### Picking a candidate from crystals that contain gallium with a given volume per atom

To find which of 10 crystals that contain gallium has a volume per atom of 20.486 Å³ within 0.600 Å³, I calculated the volume per atom for one candidate at a time with PET-MAD-S 1.6+D3(BJ) in UPET 0.3.1.

For each candidate the mean atomic mass is already available:

| candidate | structure | mean atomic mass (u) |
|---|---|---|
| Al2GaP3 | P3m1 | 36.1 |
| GaIn5Se6 | Cm | 93.1 |
| GaIn2N3 | Cm | 56.9 |
| Al2Ga5As5P2 | R3m | 59.9 |
| Ga6InAs7 | R3m | 75.5 |
| Ga6Sb2As3P | Pmm2 | 76.5 |
| NaGaTeS | R3m | 63.1 |
| BaGaGeH | P3m1 | 70.2 |
| Y2AlGa2InN6 | P1 | 45.3 |
| Ga2In2SbAs2P | C2 | 84.0 |

Looking at earlier results for crystals that contain gallium, the ones with a higher mean atomic mass mostly show a larger volume per atom, so the mean atomic mass serves as a guide in the choice. I started with GaIn5Se6, which gives 28.465 Å³. The result is above the target, so I moved to a crystal with a lower mean atomic mass, namely BaGaGeH (70.2 u). That gives 20.871 Å³. So this crystal is the one, found after two runs.